In this part I wanted to find out at which biaxial strain in the (001) plane the density of GaAlSb2 (P-4m2) reaches 4.98 g/cm³, within 0.01 g/cm³. To answer this I ran calculations with PBEsol+D3(BJ) in VASP 6.6.1. The settings available to me were -1.2, 0, +1.2 and +2.4 %, and no others.

I started at 0 % and got 5.03 g/cm³. The value so far was too high. Since stretching a crystal usually lowers its density, I moved to +1.2 %, which gave 4.98 g/cm³. Because this result is within the tolerance of the target, I did not need any further runs.